The aim here is to find which of 12 crystals that contain lithium has a density of 2.62 g/cm³ within 0.20 g/cm³, calculating the density with PBE in VASP for one candidate at a time.

Each candidate's mean atomic mass, available before the search, appears in the table below.

```
candidate          mean atomic mass (u)
Li2PtC2 (P-3m1)                   46.60
Li2TiMoO6 (Pmm2)                  25.37
LiAgF2 (Pmn2_1)                   38.20
LiTa2CuO6 (R3)                    52.84
CsLiWO4 (I-4)                     55.38
LiNbO3 (P4/mbm)                   29.57
NaLi3 (Fm-3m)                     10.95
Li2BiSbO6 (R3)                    44.06
LiBiO2 (R-3m)                     61.98
NaLi2Ag2F5 (Imm2)                 34.76
LiFe2AgO4 (P2/m)                  36.31
Li3Pb (Fm-3m)                     57.00
```

The choice of candidates was guided by a trend seen earlier for crystals that contain lithium: where the mean atomic mass is higher, the density is mostly higher as well.

The first calculation, for LiNbO3, gives a density of 4.26 g/cm³.

The value is too high, which points to a crystal with a lower mean atomic mass, and NaLi3, whose mean atomic mass is 10.95 u, yields 0.74 g/cm³.

The two most recent results, joined by a straight line, point to a mean atomic mass near 20.89 u, and Li2TiMoO6, with 25.37 u the closest of those left, gives 3.34 g/cm³.

No untried candidate lies in the range where the search now points. The results so far, read together with the guiding rule, indicate a mean atomic mass between 10.95 u and 25.37 u for the wanted crystal, and every candidate not yet computed lies outside it. The search therefore concludes here, with Li2TiMoO6 at 3.34 g/cm³ as the closest result.